Finding the biaxial strain in the (001) plane that gives Ba2RuSnO6 (P4/mmm) the wanted volume per atom

The goal is a volume per atom of 13.16 Å³ for Ba2RuSnO6 (P4/mmm), within 0.02 Å³. We vary the biaxial strain in the (001) plane and calculate each setting with PBEsol in the unnamed code. We can run the calculations only at -1, -0.5, 0 and +1 %.

At 0 %, the first calculation yields 13.25 Å³. With the value too high, we turn to -1 %, because stretching a crystal usually gives it more volume. This run gives 13.07 Å³.

A straight line through the last two runs reaches the target at about -0.50 %. The nearest available setting is -0.5 %, which gives 13.16 Å³. That is within the tolerance, so no further runs are needed.